This search determines the biaxial strain in the (001) plane that gives BiSb5Te9 (Cm) a volume per atom of 32.552 Å³ within 0.070 Å³. Each run is a PBE+D3(BJ) calculation in VASP. The available settings are limited to -2.4, -1.2, 0, +1.2 and +2.4 %.

At 0 %, the first calculation gives 31.844 Å³. The last result is too low. Given that stretching a crystal usually gives it more volume, the search moves to +1.2 %. This setting yields 32.187 Å³. The last two runs define a straight line that meets the target at about +2.5 %. Running at the nearest available setting, +2.4 %, gives 32.527 Å³. This meets the target within the tolerance. The search ends after three runs.

For reference, all runs are tabulated below in the order of execution.

| strain (%) | volume per atom (Å³) |
|---|---|
| 0 | 31.844 |
| 1.2 | 32.187 |
| 2.4 | 32.527 |